## Adjusting the share of B replaced by Al to set the lattice parameter a of BN (zinc blende)

The search concerned BN (zinc blende): at which share of B replaced by Al would its lattice parameter a be 4.2792 Å, within 0.0400 Å? It was carried out with TPSS in VASP 6.6.1. No settings other than 0, 25, 75 and 100 % could be used for the runs.

Starting at 25 %, the calculation gave 3.8373 Å.

The value was too low. Since one run alone did not indicate the direction, a second one followed at 0 %, giving 3.6253 Å.

By a linear estimate through the last two points, the target lay at about 77 %. At 75 %, the nearest setting that could be used, the result was 4.2088 Å.

The previous step had fallen short of the target while going in the right direction, so 100 % was taken next. It gave 4.3871 Å.

No setting met the tolerance. The target of 4.2792 Å fell between the results for the adjacent settings 75 % and 100 %, of which 75 % came closer with 4.2088 Å. Linear interpolation placed the target at about 85 %.